The question is at which pressure the lattice parameter a of ZrTiTa2Si4 (Pmmm) reaches 3.614 Å, within 0.002 Å. Calculations with PBEsol in Quantum ESPRESSO 7.5 answer it. Runs are possible only at the following settings: 0, 1.5, 3, 4.5 and 6 GPa.

Run 1: 0 GPa. Result: 3.623 Å. Status: the value is too high. Known relation: pressure usually shortens the lattice parameters. Next setting: 1.5 GPa. Result: 3.613 Å. This matches the target of 3.614 Å closely enough. The search ends. Interpolating between the runs gives about 1.35 GPa for exactly 3.614 Å.